The aim is to find the pressure at which SiO2 (P3_121) has a maximum zone-centre phonon frequency without LO shift of 1118.7 cm⁻¹, to within 0.4 cm⁻¹. The runs use LDA in Quantum ESPRESSO 7.5. Only the settings 0, 3, 6, 9 and 12 GPa are available, so the search is limited to these values.

The first run, at 0 GPa, gives 1135.1 cm⁻¹. The value from the first run, made at the extreme setting, is too high. With only one direction left, we take 6 GPa next. The result is 1121.3 cm⁻¹.

This moved in the right direction, though not far enough. The next run is further on, at 9 GPa, and gives 1119.8 cm⁻¹. A linear estimate based on the last two runs gives 11.2 GPa. Next is 12 GPa, the closest available setting, with a result of 1118.8 cm⁻¹. This is within the tolerance, so the search ends here.